The aim of this search is to find the strain along [001] under uniaxial stress at which the density of states near the Fermi level of VPt (Pmma) reaches 0.822 states/eV per atom, within 0.003 states/eV per atom. Each setting is checked by a calculation with HSE06 in the unnamed code. No runs can be made between the listed settings, which are 0, +1.5, +3 and +4.5 %.

A first calculation at 0 % yields 0.746 states/eV per atom.

With the starting setting at the edge of what is available and its result below the target, the search can only proceed in one direction. It moves to +1.5 %, where the calculation returns 0.780 states/eV per atom.

Following a straight line through the previous two runs, the target should lie near +3.4 %. The nearest setting that can be used is +3 %, and it yields 0.814 states/eV per atom.

The last step moved the value in the right direction but not far enough, so the next run goes further, to +4.5 %, and gives 0.831 states/eV per atom.

The search ends without a setting that satisfies the tolerance. Its best result comes from +3 %, at 0.814 states/eV per atom. Since the target of 0.822 states/eV per atom falls between the values for the adjacent settings +3 % and +4.5 %, a linear estimate between them puts the matching setting near +3.7 %.